A crystal with a specified density from among crystals of space group P6/mmm

Among 12 crystals of space group P6/mmm, we searched for one with a density of 6.2 g/cm³, within 0.3 g/cm³, calculating one candidate at a time with VASP 6.6.1 at the revPBE level. For every candidate, the mean atomic mass was available beforehand and is given below.

```
candidate,mean atomic mass (u)
Pb,207.20
Pd,106.42
Ti,47.87
CeRh3B2,78.41
Co,58.93
Zr,91.22
Cd,112.41
Ge,72.63
Be,9.01
Ga,69.72
Na,22.99
Ni,58.69
```

Since earlier results for crystals of space group P6/mmm show that a higher mean atomic mass mostly goes with a higher density, the candidates are chosen with this in mind.

1. We began with Na, whose density comes out as 1.0 g/cm³.
2. The value lies below the target, and the next candidate, Pd, has a higher mean atomic mass of 106.42 u. It yields 11.1 g/cm³.
3. On a linear estimate, the target should be met at a mean atomic mass near 65.94 u. Ga, with a mean atomic mass of 69.72 u, is the nearest of the remaining crystals and gives 5.8 g/cm³.
4. A linear estimate from the last two results places the target near a mean atomic mass of 72.49 u. The closest remaining candidate is Ge, with 72.63 u. It gives 6.1 g/cm³.

As this value agrees with 6.2 g/cm³ within the tolerance, this is the crystal sought, and the search ends here.